We want to find, among 12 crystals of space group Cm, a crystal whose formation energy is -0.4634 eV/atom, allowing 0.1000 eV/atom. The formation energy is calculated for one candidate after another with PBEsol in Quantum ESPRESSO.

From earlier calculations we already know the volume per atom of every candidate. They are collected here.

\begin{tabular}{lr}
\hline
candidate & volume per atom (Å³) \\
\hline
Si2Ge3Sn & 23.48 \\
Ge2Sn2SeS3 & 22.06 \\
Al2GaAs2P & 21.97 \\
AlGa3As2N2 & 16.57 \\
Hg4TeSe2S & 29.35 \\
TiNbCN & 10.19 \\
ZrTi3O8 & 12.06 \\
Ta2Nb2N5 & 11.02 \\
Hf2Ti2ZnAu & 17.73 \\
Li7AgO4 & 9.17 \\
La3YO6 & 15.33 \\
Nb3CrC2N2 & 10.28 \\
\hline
\end{tabular}

Among crystals of space group Cm, a larger volume per atom has mostly gone with a higher formation energy in earlier results. We use this to decide which candidate to try.

Our first choice is Ge2Sn2SeS3. The result is -0.3558 eV/atom. Since the value is too high, we pick a candidate with a smaller volume per atom. That is Al2GaAs2P, at 21.97 Å³, which yields -0.4335 eV/atom. This crystal satisfies the requirement, and we can stop after two runs.